We have 11 crystals that contain nitrogen and want the one whose shear modulus is 40.44 GPa, within 4.00 GPa. Each candidate gets its own SevenNet-l3i5 calculation in SevenNet 0.13.0, one after another.

Each candidate's formation energy is already known from earlier calculations, and the table below lists them:

\begin{tabular}{lrr}
\hline
candidate & structure & formation energy (eV/atom) \\
\hline
Zr2HfTiN4 & Cm & -1.652 \\
ScAlN2 & P3m1 & -1.468 \\
Ti3GaN2 & P6\_3/mmc & -1.451 \\
ZrHfCrN3 & Imm2 & -1.281 \\
Al2Ga4P3N3 & P3m1 & -0.350 \\
Ga2InAs2N & P3m1 & 0.000 \\
HfTiCN & P3m1 & -1.233 \\
Li16Sb2N8O & R-3 & -0.606 \\
Ti7NbN8 & C2/m & -1.674 \\
HfVN2 & P-6m2 & -1.314 \\
ZrHfVN3 & P3m1 & -1.468 \\
\hline
\end{tabular}

So, going by earlier results for crystals that contain nitrogen, a higher formation energy mostly means a lower shear modulus, and that is how the candidate is chosen. The first candidate is Zr2HfTiN4, with a shear modulus of 129.13 GPa. We're above the target, so we pick Al2Ga4P3N3, whose formation energy of -0.350 eV/atom is higher. That gives 40.38 GPa. That settles it: this crystal is the one we were looking for.